Which of 12 crystals of space group P4/mmm has a Debye temperature of 177.34 K, within 20.00 K? I calculate the Debye temperature candidate by candidate with MACE-MPA-0 in MACE. The table below lists the mean nearest-neighbour distance of each candidate, taken from earlier calculations.

```
candidate	mean nearest-neighbour distance (Å)
Ta2SiC	2.39
SrZrSeO2	2.41
ZrTaC2	2.29
Sr2ScNbO6	2.16
HfSnPb2O6	2.23
Fe6NiPt	2.51
Mg2ZnCuO4	2.12
CsTlI2Br	3.31
TiAlIr2	2.67
Ca2CuAsO4	2.14
ScInN2	2.30
ZrPbSeO2	2.41
```

Guide for the search: among crystals of space group P4/mmm, earlier results show that a larger mean nearest-neighbour distance mostly comes with a lower Debye temperature. For the first candidate, Ta2SiC, the result is 411.00 K. The value is above the target. I move to TiAlIr2, whose mean nearest-neighbour distance is larger (2.67 Å), and obtain 367.97 K. Since the result exceeds the target, I choose CsTlI2Br, with a larger mean nearest-neighbour distance of 3.31 Å. It yields 92.05 K. Outcome: no crystal found. The window for the mean nearest-neighbour distance set by the results and the search rule runs from 2.67 Å to 3.31 Å, and I have no untried candidate inside it. Closest result: CsTlI2Br, 92.05 K.